Searching crystals of three elements for a target maximum instantaneous d-shell moment

We search 14 crystals of three elements for a maximum instantaneous d-shell moment of 2.123 μB, within 0.080 μB, calculating one candidate at a time with PBEsol+DMFT in w2dynamics. The geometries come from an earlier relaxation with PBEsol. The calculations assume a paramagnet at 600 K.

Known from earlier work, the maximum lasting d-shell moment of each candidate is shown below.

```
candidate	max. lasting moment of a d shell (μB)
FeNiPd2 (P4/mmm)	2.9
FeCN2 (Cmcm)	3.7
ZrTaV4 (I-4m2)	0.3
Mn4Si3Ge (R3)	0.8
VPbO2 (R-3m)	1.9
V2ZnAl5 (Cmmm)	0.4
MgVSe2 (C2/m)	3.0
Fe6CoGe (P4/mmm)	2.2
Fe2As2O7 (C2/m)	3.8
Al3Co4Ge (Pmmm)	0.3
ZrTaV4 (I2_12_12_1)	0.3
Mn5In6Co (Immm)	3.1
BaMoO3 (cubic perovskite)	0.4
FeRh2S4 (C2/m)	0.8
```

For crystals of three elements, previous calculations show a trend: the maximum lasting d-shell moment and the maximum instantaneous d-shell moment mostly rise together. A larger maximum lasting d-shell moment therefore suggests a larger maximum instantaneous d-shell moment.

We begin with Fe6CoGe. Its maximum instantaneous d-shell moment comes out as 2.537 μB. To lower the result, we choose VPbO2, whose maximum lasting d-shell moment of 1.9 μB is smaller. The calculation gives 2.156 μB. This result lies within the tolerance, which identifies the crystal being searched for.